### Search for the pressure at which SiS2 (I-42d) reaches a set density

Aim: the pressure that brings the density of SiS2 (I-42d) to 2.415 g/cm³, within 0.020 g/cm³. Method: MS1 in VASP. I can run the calculations only at the following settings: 0, 1.5, 3 and 6 GPa.

My first calculation is at 0 GPa, with a result of 2.218 g/cm³. So far the value is too low. It is known that pressure raises the density. I therefore choose 3 GPa as the next setting and obtain 2.425 g/cm³.

This is close enough to 2.415 g/cm³, so no further run is needed. An interpolation between the runs puts exactly 2.415 g/cm³ at roughly 2.86 GPa.